We search 14 films with (101) faces for one with a maximum atomic spin moment of 2.1 μB, within 0.1 μB. Each candidate is calculated in turn with PBE in GPAW 26.7.0.

The table below lists the mean nearest-neighbour distance of each candidate, taken from earlier calculations.

```
candidate,crystal structure,film,mean nearest-neighbour distance (Å)
LaCo2As2(101),I4/mmm,11.4 Å,2.4447
Ce2TeO2(101),I4/mmm,3.9 Å,2.3966
MnGa(101),P4/mmm,8.7 Å,2.6357
Mn2AlGa(101),–,"9 Å, Al at the surface",2.6228
CrSb2(101),I4/mcm,8.6 Å,2.7489
SrFe2BiAs(101),–,"8 Å, Bi at the surface",2.5689
Mn2GaSn(101),–,"9 Å, Sn at the surface",2.6155
LaMn2Si2(101),I4/mmm,3.8 Å,2.4991
CaCo2As2(101),I4/mmm,7.5 Å,2.4098
KFe2As2(101),I4/mmm,3.6 Å,2.5444
CsMn2P2(101),I4/mmm,3.7 Å,2.4884
Co2B(101),I4/mcm,8.1 Å,2.0678
Mn2GaHg(101),–,"9 Å, Hg at the surface",2.6410
Ga2NiSe4(101),I-42m,4.9 Å,2.3586
```

For films with (101) faces, earlier results suggest that the mean nearest-neighbour distance and the maximum atomic spin moment tend to rise together. That helps in choosing which candidate to try.

1. The first candidate is SrFe2BiAs(101), and its maximum atomic spin moment comes out as 2.3 μB.
2. We need a lower value, so we choose KFe2As2(101) with its smaller mean nearest-neighbour distance of 2.5444 Å. It gives 2.1 μB.

This crystal meets the target of 2.1 μB, so the search stops after two runs.